**Target maximum zone-centre phonon frequency without LO shift among crystals of two elements**

The question is which of 11 crystals of two elements reaches a maximum zone-centre phonon frequency without LO shift of 913 cm⁻¹, within 30 cm⁻¹. I compute the candidates one by one with LDA in VASP 6.6.1.

Below, the candidates are listed with their known mean atomic mass.

```
candidate             mean atomic mass (u)
ZrTe (NiAs type)                     109.4
AgCl (rock salt)                      71.7
Al2Ru (antifluorite)                  51.7
GeC (R-3m)                            42.3
SiO2 (P3_221)                         20.0
SiGe (P6_3/mmc)                       50.4
Mg3Sn (P6_3/mmc)                      47.9
Be5Co (F-43m)                         17.3
GeO2 (P3_221)                         34.9
CuRh (WC type)                        83.2
SnO2 (P3_221)                         50.2
```

I chose candidates with this in mind: among crystals of two elements, earlier results show that the maximum zone-centre phonon frequency without LO shift is mostly lower where the mean atomic mass is higher.

For SnO2, the first candidate, I get 740 cm⁻¹. That is too low, so I take a crystal with a lower mean atomic mass next: GeO2, with 34.9 u. It gives 914 cm⁻¹. This crystal meets the target of 913 cm⁻¹, which ends the search.